Tuning the mean nearest-neighbour distance of CaAgP (P-62m) by share of P replaced by As

At which share of P replaced by As does the mean nearest-neighbour distance of CaAgP (P-62m) come to 2.77 Å, within 0.01 Å? We answer this with PBEsol calculations in VASP 6.6.1. Calculations are available only at 0, 33.3, 66.7, 83.3 and 100 %.

We begin at 66.7 %, which gives 2.75 Å. The result lies below the target. To establish the direction, a second run at 83.3 % is needed, and it gives 2.77 Å. The result meets the target of 2.77 Å within the tolerance, ending the search after two runs.